We searched for the pressure at which the electronic permittivity of GaP (wurtzite) equals 9.164 to within 0.004. All runs used r2SCAN as implemented in the unnamed code. Calculations are available only at 0, 0.5, 1, 1.5 and 2 GPa.

The first run, at 0 GPa, gave 9.189. The search began at an extreme setting. That run gave a value above the target. All remaining candidates therefore lie on one side. The next run, at 1 GPa, gives 9.145. The last two runs define a straight line that meets the target at roughly 0.57 GPa. The nearest setting we could use was 0.5 GPa, and it gave 9.166. This meets the tolerance. In total, the search required three runs.